Using PBE in VASP, I searched for the strain along [001] under uniaxial stress that brings the density of CaNiSi2O6 (C2/c) to 3.73 g/cm³, within 0.01 g/cm³. Runs can be done at -2, -1, 0, +1 and +2 % and at no other setting.

The first run, at 0 %, gave 3.69 g/cm³. At this point the result was too low. It is known that stretching a crystal usually lowers its density, and that told me which side to search on. The next setting was -1 %, with a result of 3.71 g/cm³. The last two runs put the target at about -2.0 % on a straight line. At -2 %, the nearest available setting, I got 3.73 g/cm³. Since this lies within the tolerance, no further runs were needed. The search took three runs in total.